## Picking one of the crystals of four elements by its bulk modulus

Among 13 crystals of four elements, I looked for one with a bulk modulus of 38.59 GPa to within 6.00 GPa. The calculations were done with r2SCAN+D3(BJ)-ATM in the unnamed plane-wave code, one candidate at a time. For reference, these are the mean nearest-neighbour distances of the candidates, known from earlier calculations:

| candidate | structure | mean nearest-neighbour distance (Å) |
|---|---|---|
| SrCaHf2O6 | Cmmm | 2.1614 |
| KBa4Sb3O | I4/mcm | 2.8584 |
| KBa4Bi3O | I4/mcm | 2.9073 |
| MgZn3Sn2O8 | R-3m | 2.0029 |
| GaIn3SbAs3 | Amm2 | 2.6019 |
| InBPN | P3m1 | 1.8162 |
| SrHgPI | Pmm2 | 2.8207 |
| YScInN3 | Imm2 | 2.2925 |
| In4TeSeS2 | P3m1 | 2.6383 |
| BaLi2GeSe4 | I-42m | 2.5421 |
| KLaHf2O6 | P4/mmm | 2.2062 |
| Li3Al2GaO6 | C2/m | 1.9557 |
| In4SbAsP2 | Pmm2 | 2.6092 |

For crystals of four elements, earlier results suggest that the mean nearest-neighbour distance and the bulk modulus mostly move in opposite directions: a larger mean nearest-neighbour distance tends to mean a lower bulk modulus. I chose the candidates with this in mind.

I started with Li3Al2GaO6, which gave 154.88 GPa. That is too high, so the next candidate has a larger mean nearest-neighbour distance: BaLi2GeSe4, with 2.5421 Å. It gave 37.67 GPa. Since that is close enough to 38.59 GPa, this crystal is the one the search was meant to find, and the search ends after two runs.